## A search among crystals of four elements for a prescribed maximum zone-centre phonon frequency without LO shift

The target is a maximum zone-centre phonon frequency without LO shift of 869.96 cm⁻¹, within 30.00 cm⁻¹, among 11 crystals of four elements. The maximum zone-centre phonon frequency without LO shift is obtained for one candidate at a time from PBEsol calculations in VASP 6.6.1.

The table below lists the candidates together with their mean atomic masses, which are already known.

| candidate | structure | mean atomic mass (u) |
|---|---|---|
| ZrHf2TiS8 | P-42m | 62.71 |
| Cs2AlAgF6 | Fm-3m | 51.47 |
| LuScSi2O7 | C2 | 35.28 |
| InCdSbS | R3m | 95.26 |
| Ti2WMoC4 | C2/m | 52.95 |
| YPbPS | P4/mmm | 89.78 |
| ZnInNO | Pmc2_1 | 52.55 |
| LuMgCuAs2 | P3m1 | 82.53 |
| YAlGa2N4 | P-42m | 38.92 |
| LiGaAgPt | F-43m | 94.90 |
| CsNa2CuTe2 | P4mm | 82.94 |

For crystals of four elements, earlier results indicate that the maximum zone-centre phonon frequency without LO shift is mostly lower where the mean atomic mass is higher. The choice of the next candidate follows this. The search begins with ZnInNO, which gives 595.48 cm⁻¹. The result lies below the target. Moving to a lower mean atomic mass, the next candidate is LuScSi2O7, at 35.28 u, and it gives 1097.36 cm⁻¹. A straight line through the last two results puts the target at a mean atomic mass of about 43.10 u. Of those left, YAlGa2N4 comes nearest (38.92 u), and it gives 685.89 cm⁻¹. The search ends here without a match. Taken together with the guiding rule, the results so far place the mean atomic mass of the wanted crystal between 35.28 u and 38.92 u, yet none of the untried candidates falls in this interval. The closest result, obtained after three runs, was that of YAlGa2N4, at 685.89 cm⁻¹.